**Finding the pressure that gives Mg5ZnO6 (Cmmm) the wanted static permittivity**

I looked for the pressure at which Mg5ZnO6 (Cmmm) has a static permittivity of 10.7, allowing 0.1 either way, using PBEsol in VASP 6.6.1. As it stands, we can compute results at 0, 2.5, 5 and 7.5 GPa and at no other settings.

A first run at 0 GPa gave a value of 11.7. With the extreme setting of the first run giving too high a result, every remaining candidate lay on a single side of it. Of these, 5 GPa was tried next, and the calculation returned 10.7. With this result the target is met within the tolerance, after two runs.